**The transverse speed of sound across crystals that contain carbon: a search for a set value**

Among 11 crystals that contain carbon, one with a transverse speed of sound of 3.665 km/s to within 0.090 km/s is sought. Candidates are calculated one after another, using PET-OMat-S in UPET.

For each candidate, the volume per atom from earlier calculations is given in the following table.

| candidate | volume per atom (Å³) |
|---|---|
| CrMoTe2C2 (P2/m) | 16.7 |
| Hf3C2N (Immm) | 12.3 |
| ZrSiC2 (P3m1) | 13.5 |
| TaSiC2 (P6_3mc) | 12.4 |
| Ti2CrSiC4 (P3m1) | 11.9 |
| ZrTa3C4 (C2/m) | 11.6 |
| Nb2C (CdI2 type) | 14.3 |
| Nb3VC2N2 (Cm) | 10.9 |
| Ti2VCN2 (P-3m1) | 9.5 |
| Ni2BC (Cc) | 8.3 |
| LaYRe4Si2C2 (Amm2) | 16.1 |

Earlier results show that for crystals that contain carbon the transverse speed of sound is mostly lower when the volume per atom is larger. The choice of candidates follows this trend.

The first candidate is CrMoTe2C2, with a calculated transverse speed of sound of 2.855 km/s.

This is below the target, so a crystal with a smaller volume per atom is taken next: ZrSiC2, with a volume per atom of 13.5 Å³. It gives 3.615 km/s.

With this result the target of 3.665 km/s is met within the tolerance, and the search among the crystals ends here.